Target: a Fermi velocity of 8.486 ×10⁵ m/s for NbMo (Cmmm), within 0.030 ×10⁵ m/s. The setting varied is pressure, and each run is carried out with LDA in Quantum ESPRESSO. The permitted settings are fixed at 0, 4, 8 and 16 GPa, and no other values can be requested.

Starting at 0 GPa gives a value of 8.175 ×10⁵ m/s. With the first run at the limit of the range giving too low a value, the remaining settings all lie on one side of it. Of these, 4 GPa is taken next. The result is 8.343 ×10⁵ m/s. A straight line through the last two runs reaches the target at about 7.4 GPa. The nearest available setting is 8 GPa, which gives 8.494 ×10⁵ m/s. With this value inside the tolerance, the workflow finishes.